We searched for the biaxial strain in the (001) plane that brought the maximum zone-centre phonon frequency without LO shift of Be2SiSnP4 (I-4) to 564 cm⁻¹, within 2 cm⁻¹, using r2SCAN calculations performed with the unnamed code. The grid of settings comprised 0, +1, +2 and +3 % only.

A first calculation was made at +1 % and gave 587 cm⁻¹. Since the value was above the target and one run gave no indication of direction, a second calculation was performed at 0 %, yielding 598 cm⁻¹. The straight line through the previous two runs crossed the target at about +3.1 %. At +3 %, the setting nearest to this, the value was 564 cm⁻¹. This was within the tolerance, and the search ended.